# Adjusting the biaxial strain in the (0001) plane to reach a target in-plane stress in MgSe (wurtzite)

For MgSe (wurtzite), an in-plane stress of -0.758 GPa is wanted, with a tolerance of 0.100 GPa. The biaxial strain in the (0001) plane is changed from run to run, and the in-plane stress is calculated each time with PBE in SIESTA 5.4.2. It should be kept in mind that runs are possible at -2, -1, +1 and +2 % and at no other settings.

At -2 %, the first run gives -1.548 GPa. A value that is too low has been obtained. As more stretching needs more tensile stress, the next run is made at +1 %. This run yields 0.700 GPa. If a straight line is drawn through the last two results, the target is reached at about -0.9 %. The run is made at the nearest available setting, -1 %, and gives -0.728 GPa. The result is close enough to the target, -0.758 GPa, and no further runs are needed. In total, three runs were made.